This memo sets out a search among 14 crystals that contain molybdenum for a maximum zone-centre phonon frequency without LO shift of 983.72 cm⁻¹ within 20.00 cm⁻¹, calculating one candidate at a time with SevenNet-l3i5 in SevenNet. For each candidate, the mean nearest-neighbour distance from previous calculations is tabulated below.

```
candidate	structure	mean nearest-neighbour distance (Å)
MoSiGe	F222	2.57
CrWMoN3	R32	2.14
WMoN2	P-3m1	2.20
Ta2MoN3	P-6m2	2.20
FeWMoB2	Cmmm	2.13
NbMo3	P2/m	2.71
TaMoC2	Pmm2	2.23
TiTaWMo	Cmm2	2.66
W3MoO12	Pmm2	1.87
ZrWMo2N4	P-3m1	2.22
Al4Ni2Mo3	C222	2.59
MoN	wurtzite	1.99
RuMoCN	P6_3mc	2.04
TiMo2B6	R-3m	1.97
```

Among crystals that contain molybdenum, a larger mean nearest-neighbour distance has generally gone with a lower maximum zone-centre phonon frequency without LO shift in earlier results, and the search is steered accordingly. Starting with RuMoCN, the maximum zone-centre phonon frequency without LO shift comes out at 623.41 cm⁻¹. This is below the target, so a crystal with a smaller mean nearest-neighbour distance was chosen next: W3MoO12, whose mean nearest-neighbour distance is 1.87 Å. It gives 977.01 cm⁻¹. The result lies within tolerance of the target of 983.72 cm⁻¹, so the search closes with this crystal.